# Selecting from crystals of space group P-3m1 a crystal of given effective electron mass

The question here is which of 10 crystals of space group P-3m1 has an effective electron mass of 0.41 mₑ, within 0.01 mₑ. The effective electron mass is calculated with LDA in GPAW 26.7.0, for one candidate at a time.

The band gap of each candidate is already known from earlier calculations and is listed in the following table.

```
candidate,band gap (eV)
BeAl2C2,1.02
CaMg2P2,1.19
Sr3Ti2SnO9,2.64
CaAl2C2,0.77
BaSr2Ti3O9,1.82
Y2Se3,0.93
MgAl2C2,1.73
Lu2Ge2O5,0.48
Y2InN3,1.24
SrAl2C2,0.39
```

For crystals of space group P-3m1, earlier results suggest a simple guide: a larger band gap usually comes with a larger effective electron mass. The choice of candidates follows this rule. We begin with CaMg2P2, for which the calculation gives 0.39 mₑ. The value is below the target, and the next candidate is therefore Y2InN3, whose band gap of 1.24 eV is larger. Its result is 0.41 mₑ. The calculation for Y2InN3 gives 0.41 mₑ, which meets the target, so Y2InN3 is the crystal sought.